Which of 14 crystals of space group C2/m comes to a band gap of 4.42 eV, within 0.20 eV, was determined through successive HSE06 calculations in VASP, one candidate per run. The underlying structures are those obtained from an earlier relaxation with r2SCAN.

The following table lists the candidates with their previously known mean atomic masses.

| candidate | mean atomic mass (u) |
|---|---|
| Ga4GeO8 | 37 |
| La2Sc8AlInN12 | 39 |
| ZrPt2SnS8 | 71 |
| Ga3AlN4 | 37 |
| VGaO4 | 31 |
| MnH4Br2O2 | 28 |
| In2Ge2O7 | 44 |
| Cu3SbTe4 | 103 |
| YGa3Cu4O8 | 43 |
| Sc2Al3InN6 | 31 |
| Mg2ZnCdSe4 | 68 |
| Ba2Ag2O3 | 77 |
| ZrHfSn2S8 | 64 |
| Cr2Mo2C3 | 47 |

In earlier results for crystals of space group C2/m, the band gap mostly falls as the mean atomic mass rises, and this relation guided which candidate came next.

For Ba2Ag2O3, the first crystal calculated, the band gap is 3.12 eV. Since the value falls short of the target, the next candidate is Mg2ZnCdSe4, whose mean atomic mass is lower at 68 u. Its result is 1.34 eV. With Mg2ZnCdSe4, the result moved away from the target despite the rule of thumb, a sign that the mean atomic mass does not account for everything. Since the value falls short of the target, the next candidate is VGaO4, whose mean atomic mass is lower at 31 u. Its result is 3.62 eV. Too low a value calls for a lower mean atomic mass, so MnH4Br2O2, with 28 u, follows and gives 4.50 eV. The calculation for MnH4Br2O2 yields 4.50 eV, in agreement with the target of 4.42 eV.